**Candidates among crystals that contain iridium for a chosen density**

The aim is to find which of 14 crystals that contain iridium has a density of 7.3 g/cm³, to within 0.5 g/cm³. The density is calculated for one candidate at a time with MACE-MPA-0 in MACE 0.3.16. Each candidate's mean atomic mass is available beforehand and is given in the table.

```
candidate       structure  mean atomic mass (u)
Sc4CoIr7             C2/m                   132
Ti2Pt3Ir3B2          P4mm                   128
PdIr3          Cu3Au type                   171
PtIrW2               Pmm2                   189
Hf2Ir              I4/mcm                   183
Ti4FeCuIr2           R-3m                    87
ZrIrAs       half-Heusler                   119
Au2PtIr             P-6m2                   195
Al4Ir3               C2/m                    98
Al2Co2CuIr          P-4m2                    71
CuIr              WC type                   128
Ni6PtIrSi8             Pm                    60
Co2PdIrSi8           P2/m                    53
BaNbIr6Si4         P6/mmm                   125
```

In earlier results for crystals that contain iridium, those with a higher mean atomic mass have mostly had a higher density. This trend, which holds for crystals that contain iridium, is used to guide the choice.

Hf2Ir is tried first and gives 15.3 g/cm³. The value is above the target. The next candidate has a lower mean atomic mass: Al4Ir3, at 98 u, which gives 9.2 g/cm³. Drawing a straight line through the two latest results gives a mean atomic mass of about 72 u. Al2Co2CuIr, with 71 u, is the nearest of those remaining and gives 7.6 g/cm³. The search is complete after three runs, as this is the crystal sought.